# Finding the biaxial strain in the (0001) plane that gives GaBP2 (R3m) its target band gap

The question for GaBP2 (R3m) is at which biaxial strain in the (0001) plane its band gap reaches 1.778 eV, within 0.030 eV. We are answering it with PBE0@PBE calculations in GPAW. The crystal structures were relaxed beforehand with PBE+D3(BJ). Runs are only possible at 0, +1, +2 and +3 %.

First up is the run at 0 %, which gives 1.683 eV.

A value that is too low from the very end of the range narrows things down to one side. Our next run therefore used +2 %, and it returned 1.956 eV.

The linear estimate from the two most recent runs is about +0.7 %, so we went to the nearest available setting, +1 %. That gives 1.831 eV.

The search ends without a match. The target of 1.778 eV falls between the results for 0 % and +1 %, two neighbouring settings, yet both miss the tolerance. +1 % comes closest at 1.831 eV, and interpolating linearly puts the target at roughly +0.6 %.